With PET-OMat-S in UPET, the mean nearest-neighbour distance of 17 crystals that contain niobium is calculated in turn to find one within 0.04 Å of 2.24 Å. Each candidate comes with a known mean atomic mass, listed below.

| candidate | structure | mean atomic mass (u) |
|---|---|---|
| ScNbSn4 | F222 | 102.12 |
| Ti2NbNiSi8 | Pmm2 | 39.33 |
| ZrNb4CrN6 | P3m1 | 49.91 |
| Nb6InSn | Pm-3 | 98.87 |
| Nb2W3Mo2 | C2/m | 132.75 |
| Ta2Nb3C5 | P-6m2 | 70.07 |
| Ta3NbCr2C6 | Pmm2 | 67.65 |
| NbAl10W | P312 | 45.55 |
| NbVO4 | I4_1md | 34.64 |
| Ta5NbN6 | Imm2 | 90.14 |
| TaNb3Co12 | P4/mmm | 72.93 |
| Ti3Nb3SnSb | R3 | 82.85 |
| MgNb2Se6 | P4_2/mnm | 75.99 |
| Nb3VN4 | R-3m | 48.21 |
| TaNb3P4 | Cmmm | 72.95 |
| LuHfNbAl | Pmm2 | 118.34 |
| Li3NbFe3O8 | R-3m | 27.28 |

Among crystals that contain niobium, a higher mean atomic mass mostly goes with a larger mean nearest-neighbour distance, according to earlier results. The search uses this.

1. Calculated first, ZrNb4CrN6 gives 2.18 Å.
2. That is too low, so a crystal with a higher mean atomic mass comes next: Ta3NbCr2C6, with 67.65 u. It gives 2.16 Å.
3. The result for Ta3NbCr2C6 moved away from the target, against the rule of thumb, so the mean atomic mass is not all that counts. The search goes on. To bring the result up, the search picks a crystal with a higher mean atomic mass: TaNb3P4 (72.95 u). It gives 2.54 Å.
4. The value is too high, so Ta2Nb3C5 is tried next for its lower mean atomic mass of 70.07 u. It gives 2.27 Å.

The search therefore ends here with the crystal sought.